**Which of the crystals that contain aluminium reaches the wanted band gap**

Calculations with PBEsol in VASP are used to find which of 10 crystals that contain aluminium has a band gap of 0.56 eV. Candidates are taken one by one, and a deviation of up to 0.10 eV is accepted. The candidates and their known mean atomic masses are as follows.

| candidate | mean atomic mass (u) |
|---|---|
| AlNiCuMo (Pmmm) | 61.3 |
| Nb3Al7Ru2 (Fmmm) | 55.8 |
| Al2CuRu (Cmme) | 54.6 |
| AlIn2BN4 (Cm) | 40.4 |
| AlGa2N3 (C2/c) | 34.7 |
| Sc5AlN6 (R32) | 28.0 |
| Al2GaInAs3N (Amm2) | 59.7 |
| Al3NiPtRh (Amm2) | 72.9 |
| Al4GaInN6 (P1) | 31.4 |
| ScAlGa2N4 (P3m1) | 33.4 |

In crystals that contain aluminium, as earlier results show, the band gap mostly falls as the mean atomic mass rises: a higher mean atomic mass goes with a smaller band gap. This guides the search. The first calculation, for AlNiCuMo, gives 0.00 eV. The result is below the target. A crystal with a lower mean atomic mass is next, Nb3Al7Ru2 at 55.8 u, and it gives 0.00 eV. Since the value is too low, AlIn2BN4 is chosen next for its lower mean atomic mass, 40.4 u. It gives 0.65 eV. This is the crystal the search was aiming for.